At which strain along [0001] under uniaxial stress does the minimum direct gap of Cd3Te2Se (P3m1) come to 0.201 eV? The answer is found by calculations with LDA in VASP. A deviation of up to 0.010 eV is accepted. Runs are possible only at the following settings: -3.6, -2.4, -1.2 and 0 %.

The starting setting is 0 %. The calculated value there is 0.183 eV.

With -1.2 %, the second run gives 0.234 eV. It is chosen because the first run, made at the end of the range, gave a value that is too low. Only one side of the range was left to search.

No available setting meets the tolerance. The neighbouring settings -1.2 % and 0 % give results on either side of 0.201 eV. Of the two, 0 % comes closest, with 0.183 eV. Linear interpolation places the target near -0.4 %.